# Computational search for a given work function in sheets that contain niobium

The work function of 12 sheets that contain niobium is computed candidate by candidate at the optB88-vdW level in CP2K until a value of 7.67 eV within 0.10 eV is obtained. Below, the candidates are given with the mean nearest-neighbour distance known from earlier calculations.

```json
[
  {"candidate": "Nb2PdS6", "form": "2 layers", "mean nearest-neighbour distance (Å)": 2.4315},
  {"candidate": "ZrNbTe2S2", "form": "2 layers", "mean nearest-neighbour distance (Å)": 2.6296},
  {"candidate": "NbPtSnSe5S", "form": "single layer", "mean nearest-neighbour distance (Å)": 2.5634},
  {"candidate": "NbS2", "form": "single layer", "mean nearest-neighbour distance (Å)": 2.4998},
  {"candidate": "NbWS4", "form": "2 layers", "mean nearest-neighbour distance (Å)": 2.4339},
  {"candidate": "NbMoO4", "form": "single layer", "mean nearest-neighbour distance (Å)": 2.0547},
  {"candidate": "NbMoS4", "form": "single layer", "mean nearest-neighbour distance (Å)": 2.4413},
  {"candidate": "NbMoTe4", "form": "single layer", "mean nearest-neighbour distance (Å)": 2.8098},
  {"candidate": "NbSnSe4", "form": "single layer", "mean nearest-neighbour distance (Å)": 2.6602},
  {"candidate": "NbMoSe4", "form": "single layer", "mean nearest-neighbour distance (Å)": 2.5799},
  {"candidate": "Nb3MoO8", "form": "single layer", "mean nearest-neighbour distance (Å)": 2.0696},
  {"candidate": "NbSe2", "form": "single layer", "mean nearest-neighbour distance (Å)": 2.6279}
]
```

In previous results for sheets that contain niobium, the mean nearest-neighbour distance and the work function tend to move in opposite directions, so a larger mean nearest-neighbour distance is taken to indicate a smaller work function when candidates are selected.

Nb2PdS6 is calculated first and gives 5.90 eV. The result lies below the target, and the next candidate is therefore NbMoO4, whose mean nearest-neighbour distance is smaller at 2.0547 Å. A value of 7.81 eV is obtained. Linear estimation based on the last two results indicates a mean nearest-neighbour distance of roughly 2.0823 Å. The candidate nearest to this, Nb3MoO8 at 2.0696 Å, results in 7.73 eV. This crystal is therefore the one sought, and the search was ended after three runs.